### Finding the share of Ge replaced by Si at which Ge (P4_32_12) reaches a given mean nearest-neighbour distance

The problem is to find the share of Ge replaced by Si at which the mean nearest-neighbour distance of Ge (P4_32_12) reaches 2.3969 Å, within 0.0060 Å. Calculations with Tersoff in LAMMPS are used to answer it. Runs may be carried out at 0, 33.3, 50, 75 and 100 %, and at no other settings.

The calculation at 0 %, our starting point, gives 2.4992 Å.

The first run was made at the extreme setting, and the value obtained is too high. Only settings on one side remain, so 33.3 % is taken next. It gives 2.4389 Å.

A straight line through the last two runs reaches the target at about 56 %. The nearest available setting is 50 %, which gives 2.4219 Å.

A linear estimate from the last two results places the target near 75 %. We therefore run at 75 %, the nearest setting available, and obtain 2.3996 Å.

The value 2.3996 Å, found at 75 %, satisfies the condition, and the search is complete after four runs.